The question here is which pressure gives GeSb2Te2Se2 (I-4m2) a density of 6.73 g/cm³, to within 0.04 g/cm³. Calculations with LDA, run in VASP 6.6.1, are used to answer it. We can perform runs at 0, 1, 2 and 4 GPa, but at no other settings.

Run 1 is made at 0 GPa. It gives 6.40 g/cm³. The present result is too low, and pressure raises the density. This points to 1 GPa as the next setting. There the value comes out at 6.51 g/cm³. The value moved toward the target but did not reach it. Going further, to 2 GPa, gives 6.62 g/cm³. The last step went the right way but not far enough, so the next run is at 4 GPa, further on. It gives 6.82 g/cm³. Settings 2 GPa and 4 GPa are adjacent, and their results enclose the target of 6.73 g/cm³. Both miss it by more than the tolerance. The best available choice is 4 GPa, which gives 6.82 g/cm³. A straight line between the two points crosses the target near 3.1 GPa.